I want to know at which pressure the volume per atom of YPtSb (half-Heusler) comes to 22.94 Å³, within 0.02 Å³. To find out, I run PBEsol calculations in Quantum ESPRESSO. For this question, I am limited to 0, 0.5, 1, 1.5 and 2 GPa.

I begin at 0 GPa, which gives 23.15 Å³. My result is too high at this point. Since pressure lowers the volume per atom, the next setting should be 1 GPa. It gives 22.95 Å³. The result is close enough to the target, so I end the search after two runs.